Here the question is at which biaxial strain in the (001) plane the volume per atom of VB (Cmcm) comes to 9.301 Å³ (within 0.020 Å³). Calculations with PBE in VASP 6.6.1 provide the answer. Runs are available at -0.75, 0, +0.75 and +1.5 % and at no other settings.

Our first calculation was done at 0 %. It yields 9.088 Å³. The value so far is too low. Since stretching a crystal usually gives it more volume, the next run moved to +1.5 %, which gave 9.312 Å³. The result falls within the tolerance, so this setting is the one we keep. An interpolation between the runs places a value of exactly 9.301 Å³ at roughly +1.426 %.